This search varies the pressure for LiZn4Bi2P (P4/mmm). The target volume per atom is 26.0 Å³, within 0.2 Å³. Each run is a calculation with PET-MAD-S 1.6 in UPET. The choice of setting is limited to 0, 1.5, 3 and 4.5 GPa.

The first run, at 0 GPa, gives 27.3 Å³. Result so far: too high. From physics, pressure lowers the volume per atom. The search therefore continues with 1.5 GPa, which gives 26.1 Å³. The target 26.0 Å³ is met within the tolerance. The search ends here.